Search over share of W replaced by Mo for a given formation energy of W3Si5Ge (Cm)

This part of the data set records a search for the share of W replaced by Mo that brings the formation energy of W3Si5Ge (Cm) to −0.249 eV/atom, to within 0.008 eV/atom, using calculations with PBE in SIESTA. Because runs are possible only at 0, 33.3, 66.7 and 100 %, any setting outside this list lies beyond what the data set can address.

The first run, at 100 %, gives −0.404 eV/atom. The search began at one end of the settings, where the result turned out too low. Only one direction was left open after that, and the following run, at 66.7 %, gave −0.356 eV/atom. Moving in the same direction as before, since the previous step fell short, the next run at 0 % yields −0.244 eV/atom. As this lies within the tolerance of the target, the search ended at this point.